The aim is the strain along [11-20] under uniaxial stress at which TiZnO3 (R-3) has a volume per atom of 10.377 Å³, to within 0.005 Å³. Calculations use PET-MAD-S 1.6 in UPET. The available settings are 0, +0.8, +1.6 and +2.4 %. No other setting can be run.

First, +0.8 %: the run gives 10.318 Å³.

It is known that stretching a crystal usually gives it more volume. Because the current value is too low, the next run used +1.6 % and obtained 10.348 Å³.

Drawing a straight line through the last two results puts the target near +2.37 %. The run at +2.4 %, the nearest setting, gives 10.380 Å³.

This meets the target. The answer is +2.4 %, with 10.380 Å³, found in three runs.